## Finding the share of B replaced by Al that gives BN (zinc blende) a target volume per atom

Goal of this workflow: a volume per atom of 8.1 Å³ (within 0.2 Å³) for BN (zinc blende), reached by adjusting the share of B replaced by Al. Each run is a TPSS calculation in VASP. You can choose from 0, 25, 50, 75 and 100 %. Other settings cannot be run.

The first run, at 100 %, gives 10.6 Å³. With the first run at the end of the range already too high, every remaining candidate lies on one side. The workflow picks 75 % and obtains 9.3 Å³. A linear estimate from the last two runs suggests 52 %. The nearest setting on offer is 50 %, and it gives 8.2 Å³. That is close enough to 8.1 Å³, and the search ends after three runs.